Screening crystals of space group P-6m2 for a given density

Question: which of 14 crystals of space group P-6m2 reaches a density of 9.117 g/cm³, within 0.300 g/cm³? Candidates are taken one by one and calculated with PBEsol in VASP.

The mean atomic mass of each candidate is already known and is listed below.

```
candidate,mean atomic mass (u)
Ir3Ru7,128.42
Na2Be3S4,22.36
RbZnCO3F,32.84
Hf2GeO3,79.60
NaMg14Nb,28.51
La2CuAgSi2,84.23
Zn2PI,72.16
TiNbBr2N2,54.77
Ag6SeC,92.28
TiMo3N4,48.97
BaAgAs,106.71
BaSrTi2S6,51.30
Ti4GaSn,63.32
KZnP,45.15
```

The choice is guided by a trend seen earlier for crystals of space group P-6m2. Those with a higher mean atomic mass mostly show a higher density. First calculated: BaSrTi2S6, giving 3.979 g/cm³. Too low, so a higher mean atomic mass is wanted next. La2CuAgSi2, with 84.23 u, gives 6.404 g/cm³. A linear estimate through the last two points gives a mean atomic mass of about 121.07 u. The remaining crystal closest to that is Ir3Ru7, at 128.42 u. It comes out at 15.725 g/cm³. Through the last two results a straight line suggests a mean atomic mass near 97.09 u. Ag6SeC, at 92.28 u, is the nearest of the remaining candidates and gives 8.993 g/cm³. That matches the target 9.117 g/cm³ within the tolerance, and the search ends after four runs.